### Search among crystals that contain gold for a specified value of the band gap

Which of 8 crystals that contain gold has a band gap of 2.0 eV, to within 0.1 eV, is determined by calculating one candidate after another with PBEsol in ABINIT. Known values of the mean atomic mass are collected for every candidate in the table below.

```
candidate	structure	mean atomic mass (u)
GaAu2BiO4	P-3m1	92.1
Al2Au	antifluorite	83.6
Rb2AlAuF6	Fm-3m	50.9
AuW3	Fm-3m	187.1
Li2CuAuO2	Fmmm	51.1
InCdAu2Sn	P-6m2	148.0
AuPt3	C2/c	195.6
LiAuF6	R-3	39.7
```

The choice of the next candidate was guided by earlier results for crystals that contain gold, according to which the band gap mostly falls as the mean atomic mass rises. A first calculation is performed for GaAu2BiO4 and yields a band gap of 0.3 eV. With the result below the target, LiAuF6 is selected next for its lower mean atomic mass of 39.7 u. This yields 2.0 eV. As this value lies within the tolerance of the target, the search among the crystals was concluded with this candidate.